This section searches for the biaxial strain in the (0001) plane at which ZnGeO3 (R-3) has a band gap of 1.968 eV, within 0.040 eV. The runs use LDA in GPAW 26.7.0. These calculations start from structures that had already been relaxed with r2SCAN. Results are available for -2.4, -1.2, 0, +1.2 and +2.4 %, and nowhere in between.

At 0 %, the starting run gives 2.370 eV. Too high so far. A single point cannot tell which way the value moves, so another run is made at -1.2 %, giving 2.537 eV. A straight line through the last two runs reaches the target at about +2.9 %. The nearest available setting is +2.4 %, which gives 1.956 eV. This is within the tolerance, so the search ends here.

In the order in which they were made, the runs described above are as follows.

| strain (%) | band gap (eV) |
|---|---|
| 0 | 2.370 |
| -1.2 | 2.537 |
| 2.4 | 1.956 |